### Finding the biaxial strain in the (001) plane at which GaInSe2 (I222) reaches the wanted minimum direct gap

Using r2SCAN in GPAW, we search for the biaxial strain in the (001) plane at which the minimum direct gap of GaInSe2 (I222) equals 0.175 eV within 0.007 eV. The available settings are limited to -0.75, 0, +0.75 and +1.5 %.

The first result, at 0 %, is 0.195 eV.

Too high. One point gives no direction, so the second run is at +0.75 %, giving 0.235 eV.

The last step moved away from the target. At −0.75 %, on the other side, the result is 0.161 eV.

Outcome: no suitable setting. The results for the neighbours −0.75 % and 0 % enclose 0.175 eV, both outside the tolerance. −0.75 % is closest, giving 0.161 eV. The line through both results meets the target at roughly −0.44 %.